We searched for the strain along [0001] under uniaxial stress that gave ZnPbSeS (P3m1) a minimum direct gap of 0.377 eV, within 0.006 eV. The calculations used LDA in FLEUR. Before these calculations, the structures were relaxed with rev-vdW-DF2. The available settings were -1.5, 0, +1.5 and +3 %. No others could be used.

A first run at +3 % came out at 0.456 eV. The first run had used the setting at one end of the range. Its result was too high. Only settings on one side were left. The next was +1.5 %. It gave 0.409 eV. A linear estimate put the target at about +0.5 %. The next run used 0 %, the nearest setting. Result: 0.373 eV. This lay within the tolerance of the target, so we stopped.